## Finding the biaxial strain in the (001) plane that gives InAuSn (Cm) a chosen mean nearest-neighbour distance

Goal: a mean nearest-neighbour distance of 2.8478 Å for InAuSn (Cm), within 0.0007 Å, by choosing the biaxial strain in the (001) plane. Method: PBEsol, run in CP2K. Runs are available only at 0, +1, +2 and +3 %.

First run: at +2 %, the result is 2.8615 Å. At this point the value is too high. A known fact helps here: stretching a crystal usually moves its atoms apart. It points the search toward +1 %. The value for +1 % is 2.8568 Å. We moved in the right direction, but too little. The next setting, 0 %, goes further. The result is 2.8481 Å. This falls within the tolerance. No further runs are needed.

The runs above are summarized in the table below. They appear in the order in which they were made.

```
strain (%),mean nearest-neighbour distance (Å)
2,2.8615
1,2.8568
0,2.8481
```